Determination of the thickness of a film with (010) faces that yields a prescribed mean nearest-neighbour distance in PbO2 (Pbcn)

The thickness of a film with (010) faces at which the mean nearest-neighbour distance of PbO2 (Pbcn) reaches 2.1125 Å, within 0.0007 Å, is sought here by calculations with r2SCAN+rVV10 in the unnamed code. The settings considered here are restricted to 5.9, 8.9, 11.9 and 14.8 Å.

An initial run is made at 5.9 Å and results in 2.1014 Å. The first calculation used the setting at one end of the range and gave a value below the target. The search was accordingly restricted to the remaining side, where 11.9 Å yielded 2.1126 Å. The required setting is 11.9 Å, for which 2.1126 Å is found.